### Picking one of the crystals that contain gallium by its minimum direct gap

This page tracks a search through 17 crystals that contain gallium for a minimum direct gap of 4.8 eV within 0.2 eV, with each candidate calculated separately in GPAW 26.7.0 at the GLLB-SC level. These calculations start from structures that had already been relaxed with PBEsol. The following table lists the mean atomic mass of all candidates, which is already available.

| candidate | mean atomic mass (u) |
|---|---|
| GaP (R-3m) | 50.3 |
| YScGaN3 (Imm2) | 40.9 |
| Ga5InAs6 (Cm) | 76.1 |
| Ga3AsP2 (P3m1) | 57.7 |
| YGaO3 (C2/m) | 41.3 |
| Al3GaSb4 (P-43m) | 79.7 |
| Zn2AlGa2InO8 (Pm) | 38.6 |
| GaHO2 (Pmn2_1) | 25.7 |
| Sc2GaN3 (P-3m1) | 33.6 |
| ScAl2GaN4 (P-42m) | 28.1 |
| Ga5SbAs2P2 (Cm) | 68.2 |
| Ga3InAsP3 (Cm) | 61.5 |
| YScGa2O6 (P2_1/c) | 36.9 |
| GaAl3N4 (C2/m) | 25.8 |
| AlGaInB5N8 (Pm) | 23.6 |
| Ga6AsP5 (P-4m2) | 54.0 |
| ZnGa2O4 (spinel) | 38.4 |

For crystals that contain gallium, earlier results suggest that the mean atomic mass and the minimum direct gap mostly move in opposite directions, so those with a higher mean atomic mass tend to have a smaller minimum direct gap. This guides the choice.

1. For GaHO2, the first candidate, the calculation yields 5.8 eV.
2. Because the result is too high, we choose YScGa2O6 next, whose mean atomic mass of 36.9 u is higher. Its value is 4.6 eV.

This crystal meets the tolerance, and the search closes after two runs.